This search looks for a crystal with an effective electron mass of 0.355 mₑ, within 0.010 mₑ, among 12 crystals of four elements. The effective electron mass is calculated with WC in GPAW 26.7.0, one candidate at a time. The structures used here come from a prior relaxation with PBEsol. Earlier calculations provide the starting data. The table lists the band gap for each candidate.

<table>
<tr><th>candidate</th><th>band gap (eV)</th></tr>
<tr><td>ZnCd2Te2Se (I-4m2)</td><td>0.6</td></tr>
<tr><td>Mg2SiGeO6 (Cc)</td><td>3.3</td></tr>
<tr><td>NaAsTeSe (R3m)</td><td>0.8</td></tr>
<tr><td>Na2Zn2SeC (P4mm)</td><td>0.5</td></tr>
<tr><td>ZrGeSn2O8 (Pm)</td><td>1.4</td></tr>
<tr><td>Mg2ZnHg2Te5 (Cm)</td><td>0.6</td></tr>
<tr><td>NaPTeSe (R3m)</td><td>0.7</td></tr>
<tr><td>Li2WGeO6 (P4/m)</td><td>1.7</td></tr>
<tr><td>LiIn2AgS4 (I-4)</td><td>1.2</td></tr>
<tr><td>Li2Ga2SO3 (Pc)</td><td>3.0</td></tr>
<tr><td>Li2Ga2S3O (Pc)</td><td>2.9</td></tr>
<tr><td>ZnBe2Cd3Se6 (P1)</td><td>1.2</td></tr>
</table>

Among crystals of four elements, a larger band gap mostly goes with a larger effective electron mass. The search uses this to choose the next candidate. The first candidate is NaAsTeSe. Its effective electron mass comes out as 0.121 mₑ. The result lies below the target. The search moves to a larger band gap. The next candidate is Li2Ga2S3O, with 2.9 eV. It yields 0.349 mₑ. The target of 0.355 mₑ is met by this crystal. The search stops after two runs.